In this example we ask at which pressure the elastic constant C44 of MoSi2 (I4/mmm) reaches 170.96 GPa, within 0.70 GPa. We answer the question with calculations using PET-OMAD-S in UPET. The available settings are limited to 0, 1.5, 3, 4.5 and 6 GPa, and the answer must be sought among these.

We begin at 0 GPa and obtain 159.90 GPa. With the first run at an end of the range and its result too low, the remaining candidates lie on one side. 3 GPa is run next and gives 167.24 GPa. Assuming a straight line through the two most recent points, we expect the target at about 4.5 GPa. The run at 4.5 GPa, the nearest available setting, gives 170.93 GPa. Since this value is close enough to the target of 170.96 GPa, the search is complete. It took three runs.